### Tuning the strain normal to the plane of MgI2 (CdI2 type) by varying the biaxial strain in the (0001) plane

The task is to find the biaxial strain in the (0001) plane at which MgI2 (CdI2 type) has a strain normal to the plane of 1.04 %, within 0.10 %. For this, calculations are made with PBE+D3(BJ) in VASP. Calculations can be run only at the following settings: -2, -1, +1 and +2 %.

A value of -0.56 % is found in the first run, which is made at +1 %.

A value that is too low has been obtained. As a crystal that is stretched in a plane usually gets thinner across it, the next run is made at -1 %. This run yields 0.55 %.

If a straight line is drawn through the last two results, the target is reached at about -1.9 %. The run is made at the nearest available setting, -2 %, and gives 1.11 %.

At -2 %, 1.11 % is obtained, which is close enough to 1.04 %. In total, three runs were needed.